The target is a maximum zone-centre phonon frequency without LO shift of 166.10 cm⁻¹, within 6.00 cm⁻¹, among 12 crystals of space group P3m1 that contain tellurium. Each candidate is calculated in turn with PET-OMat-S, using UPET 0.3.1. Earlier calculations give the bulk modulus of each candidate, as listed below.

| candidate | bulk modulus (GPa) |
|---|---|
| Mg6TeSe4S | 43.19 |
| Zn3Cd3TeS5 | 53.51 |
| Hg6TeSeS4 | 42.99 |
| ZnCd2Hg3Te6 | 33.50 |
| Zn4Te2SeS | 50.67 |
| Mg3Hg3Te5Se | 34.92 |
| Zn2Hg2TeS3 | 48.72 |
| MgZn2Hg3Te6 | 35.50 |
| MgCd3Te2Se2 | 38.86 |
| NaBiTe2 | 15.03 |
| MgCdHgTe3 | 34.09 |
| AlAuTe2 | 42.25 |

Earlier results for crystals of space group P3m1 that contain tellurium show that those with a higher bulk modulus mostly have a higher maximum zone-centre phonon frequency without LO shift. This guides the choice among the candidates.

The search opens with Zn3Cd3TeS5, whose maximum zone-centre phonon frequency without LO shift comes out as 316.32 cm⁻¹. Since the result exceeds the target, ZnCd2Hg3Te6 follows, its bulk modulus being lower at 33.50 GPa. The result is 168.10 cm⁻¹. That value meets the target of 166.10 cm⁻¹, so this crystal is the one looked for.